The target is a mean nearest-neighbour distance of 2.138 Å for SiS2 (P3_221), within 0.001 Å. The corresponding pressure is located by a sequence of r2SCAN calculations in the unnamed plane-wave code. The set of settings at which runs are possible is limited to 0, 1.5, 3 and 4.5 GPa.

The first run, at 3 GPa, gives 2.127 Å. The current value is too low. It is known that pressure usually brings the atoms closer together. The search therefore moves to 1.5 GPa, which yields 2.133 Å. The straight line through the two most recent results meets the target at roughly 0.3 GPa. At 0 GPa, the nearest setting that can be used, the calculation gives 2.140 Å. The available settings do not include one that reaches 2.138 Å within the tolerance. The results for the neighbouring settings 0 GPa and 1.5 GPa lie on either side of it, with 0 GPa the closer at 2.140 Å. Linear interpolation between these results gives about 0.4 GPa.